Screening crystals that contain gallium by transverse speed of sound

Using PET-OMat-S+D3(BJ) in UPET, the transverse speed of sound was calculated for one candidate at a time, to find which of 8 crystals that contain gallium reaches 1.923 km/s, within 0.030 km/s. Previous calculations already provide the volume per atom for all candidates. They are collected in the table.

| candidate | volume per atom (Å³) |
|---|---|
| Ga4In3Sb7 (R3m) | 31.5 |
| AlGaInN3 (Cm) | 12.4 |
| Ga4InAs4P (I-4) | 23.3 |
| Ga4Te5Se (P1) | 29.9 |
| AlGa5Sb6 (Cm) | 28.8 |
| Ga5As4P (Cm) | 22.4 |
| Ga3InSb4 (P-43m) | 30.3 |
| GaInS3 (Cc) | 23.6 |

For crystals that contain gallium, previous calculations suggest a simple rule: where the volume per atom is larger, the transverse speed of sound is mostly lower. The next candidate is picked accordingly. The first candidate is Ga3InSb4, whose transverse speed of sound comes out at 2.115 km/s. The result lies above the target. We therefore moved to a larger volume per atom and tried Ga4In3Sb7 (31.5 Å³), which gives 1.943 km/s. The search is finished: this is the crystal that was sought, found after two runs.